Target for this search: a density of 5.226 g/cm³ for YVBr2N2 (R3m), within 0.008 g/cm³, set by choosing the pressure. The runs are done with PBE+D3(BJ) in VASP. Runs are possible only at the following settings: 0, 0.5, 1 and 1.5 GPa.

A first run at 0 GPa comes out at 5.054 g/cm³. At present the value is too low. Physics tells us that pressure raises the density, so 1 GPa comes next. Its result is 5.173 g/cm³. A straight line through the last two runs reaches the target at about 1.45 GPa. The nearest available setting is 1.5 GPa, which gives 5.221 g/cm³. The search is complete after three runs, since the value meets the tolerance.